The goal is an effective electron mass of 0.326 mₑ, within 0.020 mₑ, among 9 crystals that contain boron. The candidates are calculated one by one with r2SCAN in VASP.

Below is the band gap of every candidate as obtained in earlier calculations.

| candidate | structure | band gap (eV) |
|---|---|---|
| Al3B2P5 | R3m | 1.218 |
| In3BN4 | P3m1 | 0.404 |
| NaBCl4 | Cmcm | 6.348 |
| GaInBP3 | Imm2 | 0.646 |
| AgBO2 | I-42d | 1.682 |
| KBe2BO3F2 | R32 | 6.983 |
| GaB3N4 | P-43m | 4.209 |
| GaB2P3 | Imm2 | 0.742 |
| GaIn4BN6 | P3 | 0.611 |

Among crystals that contain boron, a larger band gap has mostly gone together with a larger effective electron mass in earlier results. We use this to choose the next candidate.

For Al3B2P5, the first candidate, the calculation yields 0.381 mₑ.

That is too high, so a crystal with a smaller band gap is next: In3BN4, whose band gap is 0.404 eV. It gives 0.071 mₑ.

A linear estimate based on the last two results points to a band gap of about 1.074 eV. Among the candidates still open, GaB2P3 (0.742 eV) is nearest, giving 0.320 mₑ.

This crystal meets the tolerance, and the search closes after three runs.